We determine the pressure for which the maximum zone-centre phonon frequency without LO shift of LaPb3 (Cu3Au type) comes to 146.31 cm⁻¹, within 1.00 cm⁻¹, by a sequence of calculations with PBEsol in VASP 6.6.1. At settings other than 0, 2, 4 and 8 GPa, no runs could be done.

At 0 GPa, the first calculation yields 119.57 cm⁻¹. At the outermost setting the first result falls short of the target. The remaining candidates all lie on one side of it, so 4 GPa follows, with the result 134.12 cm⁻¹.

A linear estimate from the last two results places the target near 7.4 GPa. The run is made at 8 GPa, the closest available setting, and yields 146.28 cm⁻¹. This result is close enough to the target of 146.31 cm⁻¹, so the search stops here, after three runs in total.